**A search over crystals of space group P3m1 for a chosen value of longitudinal speed of sound**

To find a longitudinal speed of sound of 7.4 km/s, within 0.2 km/s, among 12 crystals of space group P3m1, we calculate the longitudinal speed of sound of single candidates in turn, with PET-OMat-S in UPET 0.3.1.

We start from the mean atomic mass of the candidates, known in advance and given in the following table.

| candidate | mean atomic mass (u) |
|---|---|
| Cr2WMoN4 | 54.98 |
| CoAgAu4Sn6 | 138.91 |
| Si4PbC5 | 37.96 |
| CoNi2W2Si4 | 72.93 |
| Al3CoAg | 49.55 |
| Ti4WCN4 | 44.33 |
| YScInN3 | 48.45 |
| MgPb2Se2S | 104.78 |
| CdSnPbS3 | 89.08 |
| GaInAs2 | 83.60 |
| Ga3SbAs2 | 80.13 |
| Ta2NbMoP4 | 84.33 |

We let earlier results for crystals of space group P3m1 guide the choice. In those, a higher mean atomic mass mostly came with a lower longitudinal speed of sound. Starting with CdSnPbS3, we obtain 3.7 km/s. We fall short of the target, so the next candidate is Si4PbC5, with a lower mean atomic mass of 37.96 u. Its result is 8.0 km/s. By a straight-line estimate, we want a mean atomic mass of about 45.09 u. The remaining candidate closest to this is Ti4WCN4, at 44.33 u, and it gives 8.0 km/s. Since we are above the target, we choose a crystal with a higher mean atomic mass. Cr2WMoN4, at 54.98 u, gives 7.4 km/s. This value is within the tolerance, so this crystal is the one we wanted.